Which pressure brings the lattice parameter a of LaSe (rock salt) to 5.9869 Å, give or take 0.0070 Å? The answer comes from PBEsol calculations in Quantum ESPRESSO 7.5. Results are available for 0, 1.5, 3 and 6 GPa, and nowhere in between.

At 0 GPa, the starting run gives 6.0205 Å. So far the result is too high, and pressure usually shortens the lattice parameters. This points to 1.5 GPa as the next setting. It gives 5.9833 Å. That result is close enough to 5.9869 Å, and the search stops after two runs.